# Matching a wanted minimum direct gap among crystals that contain bismuth

There are 11 crystals that contain bismuth to choose from. We want one with a minimum direct gap of 3.602 eV, give or take 0.100 eV. Each candidate is calculated in turn with HSE06 in the unnamed code. The crystal structures were relaxed beforehand with a different method, PBE. The mean atomic mass of every candidate is already known. The table lists it.

| candidate | structure | mean atomic mass (u) |
|---|---|---|
| Cs4NbBiCl12 | R-3m | 69.94 |
| ZnSnBi2O6 | Cm | 69.80 |
| AlBiO3 | cubic perovskite | 56.79 |
| LiTi2BiO6 | P4/mmm | 40.76 |
| LiZr2BiO6 | P4/mmm | 49.44 |
| KTi2BiO6 | P4/mmm | 43.98 |
| ScBiO3 | R3m | 60.39 |
| B3BiO6 | C2 | 33.74 |
| Ca4Bi2O | I4/mmm | 84.90 |
| ScBiO3 | R3c | 60.39 |
| NaBiO2 | C2/c | 65.99 |

Earlier results give a useful hint, at least for crystals that contain bismuth. The mean atomic masses and minimum direct gaps mostly move in opposite directions. So a candidate with a higher mean atomic mass likely has a smaller minimum direct gap.

The search begins with NaBiO2. The calculation gives 2.015 eV. That falls short. Next is KTi2BiO6, whose mean atomic mass is lower at 43.98 u. The calculation yields 3.629 eV. That is close enough to 3.602 eV. The search among the crystals ends here.